Calculations with HSE06@PBE in GPAW 26.7.0 were used to determine at which pressure the band gap of ZnO (wurtzite) comes to 2.655 eV, within 0.006 eV. Before these calculations, all structures were relaxed with PBEsol. Runs are available at 0, 2.5, 5 and 7.5 GPa and at no other settings, which means the setting in question can only be one of these.

Starting at 0 GPa, the calculation gives 2.574 eV. With the first run placed at an extreme setting and its result too low, the remaining choices all lay on one side of it. The search therefore continued with 5 GPa, and the result there was 2.657 eV.

Since the value is within the tolerance, the search ends at this run, having used two runs in total. Interpolated between the runs, the setting for exactly 2.655 eV comes to about 4.88 GPa.